Target: an ionisation energy of 4.964 eV for WTeSe (single layer), give or take 0.009 eV. The setting to find is the biaxial strain in its plane. Calculations are done with PBEsol in VASP. The available settings are -2.4, -1.2, 0, +1.2 and +2.4 %. There are no runs at any other setting.

At 0 %, the result is 4.873 eV. −2.4 % next, since the result is too low and a single run shows no direction. It gives 4.785 eV. Draw a straight line through the last two points: it hits the target near +2.5 %. We take +2.4 %, the closest setting, and get 4.968 eV. That meets the target of 4.964 eV within the tolerance, which ends the search.

Here are all the runs from above, in the order they were done.

| strain (%) | ionisation energy (eV) |
|---|---|
| 0 | 4.873 |
| −2.4 | 4.785 |
| 2.4 | 4.968 |